# Target electron affinity within films with (001) faces that contain bromine

Among 11 films with (001) faces that contain bromine, one with an electron affinity of 1.60 eV, within 0.10 eV, is sought. Each candidate gets its own PBEsol calculation in GPAW.

Earlier calculations give the mean nearest-neighbour distance of every candidate:

| candidate | crystal structure | film | mean nearest-neighbour distance (Å) |
|---|---|---|---|
| CsBr(001) | rock salt | 10.8 Å | 3.570 |
| Rb2CuBr2Cl2(001) | Cmce | 3.6 Å | 2.560 |
| CaBr2(001) | Pnnm | 8.6 Å | 2.777 |
| RbK2Br3(001) | – | 10 Å, K at the surface | 3.316 |
| NaAsBrF5(001) | – | 8 Å, Br at the surface | 1.909 |
| LiBr(001) | rock salt | 16.5 Å | 2.659 |
| NbSeBr(001) | F-43m | 10.3 Å | 2.571 |
| Cs2RbBr3(001) | – | 10 Å, Cs at the surface | 3.422 |
| Ba2BrCl3(001) | – | 9 Å, Br at the surface | 3.045 |
| RbBr(001) | rock salt | 6.8 Å | 3.374 |
| RbAg2Br3(001) | – | 10 Å, Ag at the surface | 2.921 |

For films with (001) faces that contain bromine, earlier calculations found a smaller electron affinity mostly where the mean nearest-neighbour distance is larger. The next candidate is picked on that basis. A first calculation for CsBr(001) gives 1.39 eV. That is below the target, so the next candidate should have a smaller mean nearest-neighbour distance: Cs2RbBr3(001), whose mean nearest-neighbour distance is 3.422 Å. It gives 1.18 eV. For Cs2RbBr3(001) the value moved away from the target, against the rule of thumb. The mean nearest-neighbour distance alone does not decide, and the search continues. Since the value is too low, RbK2Br3(001) is tried next for its smaller mean nearest-neighbour distance of 3.316 Å. It gives 1.82 eV. Linear estimate from the last two results: a mean nearest-neighbour distance of about 3.352 Å. Next is RbBr(001) (3.374 Å), the closest left, with 1.53 eV. RbBr(001) meets the target with 1.53 eV, after four runs.